Calculations with PBE, run in Quantum ESPRESSO, are used here to find which of 9 crystals that contain calcium has a heat capacity at 300 K of 21.68 J/(K·mol of atoms), within a tolerance of 0.10 J/(K·mol of atoms), testing one candidate at a time. Previous calculations have established the volume per atom of every candidate. These values are collected in the following table.

| candidate | structure | volume per atom (Å³) |
|---|---|---|
| CaMg3O4 | Pm-3m | 11.0 |
| CaMgS2 | P4/mmm | 20.8 |
| CaPbS2 | P4/mmm | 25.3 |
| CsCaF3 | cubic perovskite | 19.2 |
| CaSe | rock salt | 26.4 |
| Ca2Si | antifluorite | 30.6 |
| CaS | rock salt | 23.3 |
| CaO | rock salt | 14.1 |
| CaTe | rock salt | 32.7 |

In earlier results for crystals that contain calcium, the volume per atom and the heat capacity at 300 K have mostly risen together, so that a larger volume per atom meant a higher heat capacity at 300 K. The search follows this trend.

The first candidate is CaSe, whose heat capacity at 300 K comes out at 24.40 J/(K·mol of atoms). The last result lies above the target, which calls for a smaller volume per atom. The candidate CaMg3O4, at 11.0 Å³, yields 20.73 J/(K·mol of atoms). A linear estimate from the two latest results suggests a volume per atom of roughly 15.0 Å³. Among those not yet tried, CaO is nearest, with 14.1 Å³. Its result is 21.74 J/(K·mol of atoms). With this, the target of 21.68 J/(K·mol of atoms) is met within the tolerance, and the search among the crystals is over.